At which share of Ca replaced by Sr does the mean nearest-neighbour distance of Ca (fcc) hit 4.11 Å, within 0.02 Å? We find out by running PBEsol calculations in Quantum ESPRESSO 7.5. The settings available for runs are 0, 25, 50, 75 and 100 %, and only those.

We start at 100 % and get 4.18 Å. Run one was already at the end of the range, and the value was too high. That leaves one direction to go, so the next run used 50 %. Result: 4.02 Å. From the last two runs, a linear estimate lands at about 78 %. The closest setting we can use is 75 %. Result: 4.10 Å. The search ends here, since this is within the tolerance. Total: three runs.